**Screen of crystals of space group Pm by bulk modulus**

Among 11 crystals of space group Pm, one with a bulk modulus within 6.00 GPa of 39.97 GPa is sought. Calculations with PBE in VASP 6.6.1 are run for one candidate at a time.

From earlier calculations, the candidates have the following values of the mean nearest-neighbour distance.

```
candidate     mean nearest-neighbour distance (Å)
Al4PN3                                     1.9586
Al2GaSb2As                                 2.5810
Cs3KAg2Bi2                                 3.3601
Si2Ge3SnN8                                 1.8101
Al2In2SbAs2P                               2.5142
Ga4SbAsP2                                  2.4346
Cs3KAg2As2                                 3.1278
TaSbO5                                     1.9376
BeCd2HgS4                                  2.3444
Cs3KAg2Sb2                                 3.2901
MgZn2CdTe3Se                               2.6424
```

The choice of candidates follows a pattern seen in earlier results for crystals of space group Pm: a larger mean nearest-neighbour distance mostly comes with a lower bulk modulus.

First in line is Si2Ge3SnN8, with a bulk modulus of 167.48 GPa.

The result exceeds the target. Moving to a larger mean nearest-neighbour distance, the next candidate is Cs3KAg2As2 (3.1278 Å), which gives 15.36 GPa.

Too low. The search turns to MgZn2CdTe3Se, whose mean nearest-neighbour distance of 2.6424 Å is smaller, and finds 41.09 GPa.

This crystal is the one that was looked for, found after three runs.